I looked for a crystal among 11 crystals that contain sulfur whose density is 4.756 g/cm³, allowing 0.100 g/cm³ either way, using PBEsol+D3(BJ) in GPAW 26.7.0 on one candidate at a time.

The mean atomic mass is already known for every candidate and is listed below.

| candidate | structure | mean atomic mass (u) |
|---|---|---|
| Ga4TeSeS2 | P3m1 | 69 |
| Zn3SeS2 | P6_3mc | 57 |
| Zn2CdSeS2 | P3m1 | 64 |
| ZnCdSeS | Pmm2 | 72 |
| Zn4TeSe2S | P3m1 | 72 |
| ZnHgS2 | R3m | 83 |
| AgGaS2 | I-42d | 60 |
| K2S | antifluorite | 37 |
| Ga2Cu2TeS3 | C2 | 61 |
| ZnGa2S4 | P-42m | 48 |
| BeS | zinc blende | 21 |

Earlier results for crystals that contain sulfur show that those with a higher mean atomic mass mostly have a higher density. I use this to guide the choice.

The first run, on Zn2CdSeS2, gives 5.004 g/cm³. Too high, so I move to a lower mean atomic mass and pick Ga2Cu2TeS3 (61 u). The result is 5.136 g/cm³. Against the rule of thumb, Ga2Cu2TeS3 takes the value further from the target. So the mean atomic mass is not the only factor, and the search continues. To bring the value down I go to a lower mean atomic mass: AgGaS2 at 60 u gives 4.863 g/cm³. To bring the value down I go to a lower mean atomic mass: Zn3SeS2 at 57 u gives 4.771 g/cm³. This is the crystal I was looking for.